Which of the crystals of space group Cmmm that contain oxygen has the required bulk modulus

Which of 11 crystals of space group Cmmm that contain oxygen has a bulk modulus of 167 GPa, within 5 GPa? To answer this, we calculate the bulk modulus of one candidate after another with PET-MAD-S 1.6 in UPET 0.3.1.

For each candidate, the volume per atom has already been calculated. The table gives these values.

```
candidate  volume per atom (Å³)
ReMoO6                     14.6
IrWO4                      11.0
TiSiO4                      9.1
VGaO4                       9.8
InWO4                      11.9
W2MoS3O6                   18.1
TiSeO4                     10.9
W2MoS8O                    25.9
SiGeO4                      8.5
W2TeO9                     14.8
Sr4RuMoO8                  13.8
```

For crystals of space group Cmmm that contain oxygen, earlier results indicate that the bulk modulus is mostly lower where the volume per atom is larger. The choice of candidate is guided accordingly.

1. We begin with SiGeO4, for which the calculation gives 267 GPa.
2. Too high a value calls for a larger volume per atom. The next candidate is W2MoS3O6, at 18.1 Å³, and it yields 125 GPa.
3. From a linear estimate based on the last two results, the target should lie at a volume per atom of about 15.3 Å³. The nearest candidate left is W2TeO9 (14.8 Å³), which gives 167 GPa.

This crystal is therefore the one sought, and the search ends here.